Calculations with r2SCAN in the unnamed code were used to determine at which thickness of a film with (11-20) faces the work function of Nb2CN (R-3m) comes to 3.69 eV, within 0.02 eV. Runs are available at 4.7, 6.3, 7.9 and 9.5 Å and at no other settings, which means the setting in question can only be one of these.

The initial run is made at 4.7 Å and gives 3.91 eV. The first run sat at one end of the available settings, and its value came out too high. That left settings on one side only, so the search moved to 7.9 Å, which gave 3.57 eV. Since the results at 4.7 Å and 7.9 Å bracket the target, 6.3 Å, which lies between them, is tried next. It gives 3.68 eV. The result is within the tolerance of the target, which concludes the search.